FeNi (P4/mmm): setting the net spin moment per atom by thickness of a film with (101) faces

For FeNi (P4/mmm), the thickness of a film with (101) faces is varied until the net spin moment per atom reaches 1.796 μB, within 0.002 μB. Each value comes from r2SCAN in the unnamed code. Structures come from an earlier relaxation with PBE. The calculations can be run at 4.1, 8.2, 12.3 and 16.5 Å and at no other settings.

At 8.2 Å, the calculation gives 1.818 μB. The result lies above the target. To find the direction, a second run at 4.1 Å follows, giving 1.906 μB. That moved away from the target. We turn around and run at 12.3 Å, which gives 1.802 μB. This moves toward the target without reaching it. Going on to 16.5 Å gives 1.796 μB. That is close enough to the target of 1.796 μB, and no further runs are needed.

The table below lists all runs described above, in the order in which they were made.

| thickness (Å) | net moment per atom (μB) |
|---|---|
| 8.2 | 1.818 |
| 4.1 | 1.906 |
| 12.3 | 1.802 |
| 16.5 | 1.796 |